Aim: to find the strain along [100] under uniaxial stress at which the volume per atom of Al2GaBAs4 (Cm) reaches 20.637 Å³, within 0.010 Å³. Method: r2SCAN calculations in VASP. The available settings are limited to 0, +0.8, +1.6 and +2.4 %, and each run uses one of these.

First setting: 0 %. Result: 20.469 Å³. At this stage the result is too low, and stretching a crystal usually gives it more volume. Setting +1.6 % is therefore run next. It gives 20.642 Å³. With this result inside the tolerance, the search is concluded. Interpolation between runs: exactly 20.637 Å³ at about +1.554 %.